A target lattice parameter a of 4.25 Å for AlRu (CsCl type), within 0.01 Å, is approached by varying the share of Al replaced by Ti, with each run computed using PET-OMat-S in UPET. The search was confined to the discrete settings 0, 33.3, 66.7 and 100 %.

The search is started at 100 %, where 4.36 Å is obtained. The value from the first run at an extreme setting was found to be too high, which left settings on one side only. 66.7 % was taken next and gave 4.33 Å.

The change was in the correct direction yet insufficient. A run further along, at 0 %, yields 4.25 Å. The result falls within the tolerance, and the search was terminated at this point.